Using the unnamed code with HSE06, we look for the share of Zn replaced by Cd at which the band gap of ZnSe (P6_222) comes to 0.953 eV, to within 0.030 eV. Sampling is restricted to 0, 33.3, 66.7, 83.3 and 100 %, with nothing in between.

The search begins at 0 %, with a result of 1.637 eV. Starting from an extreme setting gave a value that was too high. That leaves settings on one side only, and 33.3 % comes next, with a result of 1.208 eV. Following a straight line through the last two runs leads to about 53 %. At 66.7 %, nearest to that, the result is 0.970 eV. The target of 0.953 eV is met within the tolerance, and the search is complete after three runs.

The table gives every run in order of execution.

```json
[
  {"share replaced (%)": 0, "band gap (eV)": 1.637},
  {"share replaced (%)": 33.3, "band gap (eV)": 1.208},
  {"share replaced (%)": 66.7, "band gap (eV)": 0.970}
]
```